We search 12 crystals that contain vanadium for one with a maximum zone-centre phonon frequency without LO shift of 1025 cm⁻¹, within 30 cm⁻¹, and calculate the maximum zone-centre phonon frequency without LO shift with PET-MAD-S 1.6 in UPET 0.3.1 for one candidate at a time.

The following table collects the mean nearest-neighbour distance of the candidates from earlier calculations.

\begin{tabular}{lrr}
\hline
candidate & structure & mean nearest-neighbour distance (Å) \\
\hline
Nb2VCN2 & C2 & 2.1713 \\
TaVSe5 & Pm & 2.4087 \\
ScV2IN2 & P-6m2 & 2.1461 \\
V4Au5 & I4/mmm & 2.6388 \\
VMoN2 & Imm2 & 2.1161 \\
V3Au2TeS6 & P-62m & 2.3734 \\
Ta3V2C5 & Immm & 2.1568 \\
VW2N3 & R32 & 2.1360 \\
NbVN2 & P3m1 & 1.9152 \\
Nb2V2CN3 & Cmmm & 2.1103 \\
LiV2HO6 & R3 & 1.6635 \\
Li2NbVO6 & R3 & 1.8374 \\
\hline
\end{tabular}

The search relies on earlier results for crystals that contain vanadium, in which a larger mean nearest-neighbour distance mostly comes with a lower maximum zone-centre phonon frequency without LO shift.

The search begins with Ta3V2C5. Its maximum zone-centre phonon frequency without LO shift is 665 cm⁻¹. The result is too low, so we move to a crystal with a smaller mean nearest-neighbour distance: Li2NbVO6, with 1.8374 Å. It gives 889 cm⁻¹. We are below the target and move to a smaller mean nearest-neighbour distance: LiV2HO6, at 1.6635 Å, yields 1238 cm⁻¹. The search ends without a match. The results so far and the rule that guides the search place the wanted crystal at a mean nearest-neighbour distance between 1.6635 Å and 1.8374 Å, but none of the untried candidates falls in that range. The closest result is that of Li2NbVO6, at 889 cm⁻¹.